### Candidates among crystals of space group P-6m2 for a required bulk modulus

The task is to find, among 10 crystals of space group P-6m2, one whose bulk modulus equals 185.9 GPa within 10.0 GPa. Each candidate is calculated in turn with MACE at the MACE-MPA-0 level.

For each candidate, the mean nearest-neighbour distance from earlier calculations is given in the table below.

| candidate | mean nearest-neighbour distance (Å) |
|---|---|
| ZrCo6Si3Ge3 | 2.3907 |
| LiAl7 | 2.8391 |
| ZnHgS2 | 2.4716 |
| LuY3Zr4Hf8 | 3.1696 |
| WMo2N3 | 2.1732 |
| Co6WMo | 2.4926 |
| In3Pd8Bi | 2.7268 |
| TiTa6SiC4 | 2.2925 |
| ErCo4Si | 2.4470 |
| Ti2TaN3 | 2.1688 |

In earlier results for crystals of space group P-6m2, the mean nearest-neighbour distance and the bulk modulus mostly change in opposite directions: a larger mean nearest-neighbour distance is accompanied by a lower bulk modulus. The choice of candidates follows this trend.

The first candidate is ZnHgS2, and its bulk modulus comes out as 53.4 GPa.

The value falls short of the target. Next, Ti2TaN3 is chosen for its smaller mean nearest-neighbour distance (2.1688 Å), and 314.6 GPa is obtained.

A straight line through the last two results puts the target at a mean nearest-neighbour distance of about 2.3180 Å. Of the candidates left, TiTa6SiC4 comes nearest, at 2.2925 Å. It gives 263.7 GPa.

Too high a value calls for a larger mean nearest-neighbour distance, and ErCo4Si, with 2.4470 Å, is calculated next, yielding 158.5 GPa.

By a straight line through the last two points, the target lies near a mean nearest-neighbour distance of 2.4068 Å. ZrCo6Si3Ge3, with 2.3907 Å, comes closest and gives 190.4 GPa.

The search is ended here, since this crystal is the one sought. It was found after five runs.